Which of 12 crystals of the CdI2 type has a density of 6.134 g/cm³, within 0.200 g/cm³? To answer this, I calculated the density of one candidate after another with rev-vdW-DF2 in Quantum ESPRESSO.

I used the already known mean atomic masses of the candidates, collected in the following table.

| candidate | mean atomic mass (u) |
|---|---|
| MgI2 | 92.70 |
| PtTe2 | 150.09 |
| WS2 | 82.65 |
| SnS2 | 60.94 |
| MoS2 | 53.36 |
| PbI2 | 153.67 |
| ZrTe2 | 115.47 |
| Se2C | 56.65 |
| VSe2 | 69.63 |
| TaSe2 | 112.96 |
| CdI2 | 122.07 |
| HfS2 | 80.87 |

Earlier results for crystals of the CdI2 type show that those with a higher mean atomic mass mostly have a higher density. I used this to guide the choice of the next candidate.

Starting with WS2, I obtain 7.695 g/cm³. Because this is too high, I picked MoS2 next, with a lower mean atomic mass (53.36 u). The calculation yields 5.027 g/cm³. From a linear estimate based on the last two results, the target corresponds to a mean atomic mass near 65.51 u. The closest remaining candidate is VSe2, with 69.63 u. Its result is 5.922 g/cm³. Drawing a straight line through the two most recent results gives a mean atomic mass of roughly 73.48 u. I therefore calculated HfS2 (80.87 u), the nearest candidate left, and obtained 6.093 g/cm³. This crystal is therefore the one I was looking for.